Here the question is which of 12 crystals of space group Pm reaches a transverse speed of sound of 3.6 km/s within 0.1 km/s, answered by calculating one candidate at a time with MACE-MPA-0 in MACE 0.3.16. Listed below is the mean nearest-neighbour distance for each candidate, as known from earlier calculations.

| candidate | mean nearest-neighbour distance (Å) |
|---|---|
| Si2GeSnO8 | 1.854 |
| Hf2TiNiSi4 | 2.466 |
| WPbO5 | 1.952 |
| NiPd3Pt2Si2Ge | 2.425 |
| GaIn2Sb3 | 2.764 |
| ZrHfTi4N6 | 2.151 |
| PtIrSiGe | 2.449 |
| TaNbN2 | 2.068 |
| Cd3Ni2Pt2Sn3 | 2.672 |
| MnZn2CdO4 | 2.033 |
| MnFeCoNi2 | 2.483 |
| CdSiH2O4 | 1.400 |

The choice of candidates was guided by earlier results for crystals of space group Pm, in which those with a larger mean nearest-neighbour distance mostly show a lower transverse speed of sound.

Calculation starts with MnFeCoNi2, which gives 3.1 km/s.

Below target. Next is NiPd3Pt2Si2Ge, chosen for its smaller mean nearest-neighbour distance (2.425 Å), with the result 2.0 km/s.

This step, to NiPd3Pt2Si2Ge, took the result away from the target despite the rule of thumb, and the mean nearest-neighbour distance is therefore not all that matters. Since the value falls short, a candidate with a smaller mean nearest-neighbour distance comes next. That is WPbO5 (1.952 Å), which gives 2.5 km/s.

Since the value is below the target, the next choice is CdSiH2O4, whose mean nearest-neighbour distance is smaller at 1.400 Å. The result is 3.6 km/s.

This crystal is therefore the one sought, and the search ends here.